MoC (WC type): finding the strain along [11-20] under uniaxial stress that gives the wanted transverse strain

The question here is which strain along [11-20] under uniaxial stress brings the transverse strain of MoC (WC type) to 0.34 %, within 0.03 %. I ran PBEsol in ABINIT 10.8.3 to find it. The available runs cover -1.5, -0.75, +0.75 and +1.5 % and nothing in between.

The run at +1.5 % comes out at −0.33 %. At this point the value was too low, and it is known that a crystal that is stretched in one direction usually shrinks across it. Following that, I tried +0.75 %, which gave −0.17 %. Drawing a straight line through the last two results puts the target at about −1.64 %. At −1.5 %, the nearest setting I can use, the result is 0.33 %. That meets the target: at −1.5 % the value is 0.33 %, reached after three runs.

All runs described above are listed below in the order I made them.

| strain (%) | transverse strain (%) |
|---|---|
| 1.5 | −0.33 |
| 0.75 | −0.17 |
| −1.5 | 0.33 |